The question is at which biaxial strain in the (0001) plane the band gap of Ga3InSe3S (P3m1) reaches 1.743 eV, within 0.040 eV. I answered it with r2SCAN+rVV10 calculations in the unnamed code. Calculations can only be done at -2, -1, 0, +1 and +2 %.

At 0 %, the first calculation gives 1.280 eV. The result lies below the target, so a second point is needed to find the direction. At +2 % the value is 0.849 eV. From the last two runs, a linear estimate lands at about −2.1 %. At −2 %, the closest setting available, the result is 1.732 eV. The value is acceptably close to 1.743 eV, so no further runs are needed.